**A target transverse speed of sound among crystals that contain copper**

We search 11 crystals that contain copper for a transverse speed of sound of 2.86 km/s within 0.02 km/s, calculating each candidate separately with MEAM in LAMMPS 22 Jul 2025.

From earlier calculations, the mean nearest-neighbour distance of every candidate is known:

```
candidate	structure	mean nearest-neighbour distance (Å)
Co2Cu	P-3m1	2.4952
CoCu	WC type	2.5147
Cu4Pt	R-3m	2.5619
CoCu	P4/mmm	2.5341
CoCu	P4/nmm	2.5177
Cu4Pd	I4/m	2.5590
Co2Cu	C2/m	2.5009
CoCu	R-3m	2.5155
CoCu5	P2/m	2.5401
CoCu3	Cu3Au type	2.5550
CoCu	Imma	2.5351
```

Earlier results for crystals that contain copper show that those with a larger mean nearest-neighbour distance mostly have a lower transverse speed of sound. This guides the choice among the candidates.

1. The search begins with CoCu (P4/mmm), which gives 3.02 km/s.
2. The result exceeds the target. We pick CoCu5, with a larger mean nearest-neighbour distance of 2.5401 Å, and obtain 2.50 km/s.
3. A linear estimate through the last two results gives a mean nearest-neighbour distance of about 2.5359 Å for the target. CoCu (Imma), at 2.5351 Å, comes closest among those left and yields 2.85 km/s.

With this result inside the tolerance, the search is complete.